Search over biaxial strain in the (110) plane for V3Co (Pm-3n). Target volume per atom: 11.6 Å³ within 0.1 Å³. Each run is a HISS calculation in the unnamed code. The available settings are -2, -1, 0, +1 and +2 %. No others can be run.

Starting point: +1 %. Result: 12.0 Å³. Current value: too high. Since stretching a crystal usually gives it more volume, the search moves toward 0 %. The run at 0 % gives 11.9 Å³. Drawing a straight line through the two latest runs points to about −3.0 %. So the next run is at −2 %, which gives 11.6 Å³. The target was 11.6 Å³. This result is within the tolerance. No further runs are needed.